This search looked among 11 crystals of space group R3m for one with a minimum optical phonon frequency of 57 cm⁻¹, within 2 cm⁻¹. Candidates were calculated one after another using PET-OMat-S+D3(BJ) in UPET. Earlier calculations had already given the bulk modulus for every candidate, as shown in the following table.

```
candidate	bulk modulus (GPa)
Sc4Al2GaN7	219.3
YAgTeSe	60.5
In4As3P	55.5
Ti2BrN2Cl	52.8
Zn2NCl	47.3
Sc2GaIn2N5	188.1
BiSb3Te3S3	31.8
Mg2PBr	32.3
Mg2PI	28.4
Mg2PCl	35.6
ScInN2	133.0
```

Earlier results for crystals of space group R3m showed that those with a higher bulk modulus mostly had a higher minimum optical phonon frequency. This guided the choice of candidates. The search began with Mg2PI, whose minimum optical phonon frequency came out as 47 cm⁻¹. Being too low, this pointed to a crystal with a higher bulk modulus. The choice was In4As3P, with 55.5 GPa, and it gave 34 cm⁻¹. Contrary to the rule of thumb, In4As3P took the value further from the target. The bulk modulus alone did not decide the outcome, and the search went on. To raise the value, a higher bulk modulus was needed. ScInN2, with a bulk modulus of 133.0 GPa, came next and gave 103 cm⁻¹. From the last two results, a straight line pointed to a bulk modulus of about 81.3 GPa. The remaining crystal closest to this was YAgTeSe, with 60.5 GPa. Its result was 56 cm⁻¹. The search ended here, since this crystal was the one being looked for.